We seek, among 10 crystals that contain gallium, one whose minimum direct gap is 2.1 eV within 0.1 eV, calculating the minimum direct gap of one candidate at a time with HSEsol in VASP. The crystal structures were relaxed beforehand with PBE. Known in advance, the mean atomic mass of every candidate:

| candidate | structure | mean atomic mass (u) |
|---|---|---|
| Ga2AsP | P2_13 | 61.34 |
| GaAlAs2 | R3m | 61.64 |
| Cs2GaAgBr6 | Fm-3m | 92.28 |
| GaInO3 | R3c | 46.51 |
| ScAl2GaO6 | R3 | 26.46 |
| GaSbN2 | R3m | 54.87 |
| Y3GaN4 | P3m1 | 49.06 |
| Ga4As3P | Amm2 | 66.83 |
| Ga4SbAsP2 | Cm | 67.19 |
| GaCuTeS | I2_12_12_1 | 73.23 |

Earlier results for crystals that contain gallium show that those with a higher mean atomic mass mostly have a smaller minimum direct gap. This guides the choice among the candidates.

First candidate: Ga4SbAsP2, with a minimum direct gap of 0.8 eV. Below the target, so the choice moves to a lower mean atomic mass. GaSbN2 (54.87 u) gives 0.9 eV. Too low, so a crystal with a lower mean atomic mass is next: GaInO3, with mean atomic mass 46.51 u. It gives 3.1 eV. The last two results, joined by a straight line, place the target near a mean atomic mass of 50.31 u. Y3GaN4, with 49.06 u, comes nearest and gives 2.1 eV. The target is 2.1 eV, and this crystal meets it. Total: four runs.